We want to find the shear strain between [0001] and [1-100] at which Zr5HfN6 (P-6m2) has a mean nearest-neighbour distance of 2.2682 Å, allowing 0.0010 Å either way. Each run is a calculation with PBEsol in Quantum ESPRESSO. Runs are available at 0, +0.75, +1.5 and +2.25 % and at no other settings.

We start at +1.5 % and get 2.2556 Å. We are below the target, so we need a second point to see the trend. At +0.75 % we get 2.2623 Å. The straight line through our last two points crosses the target near +0.09 %. Running at 0 %, the closest setting, gives 2.2689 Å. We are now close enough to the target of 2.2682 Å, and the search is complete after three runs.

For reference, here are all the runs from this section, in the order they were carried out.

| strain (%) | mean nearest-neighbour distance (Å) |
|---|---|
| 1.5 | 2.2556 |
| 0.75 | 2.2623 |
| 0 | 2.2689 |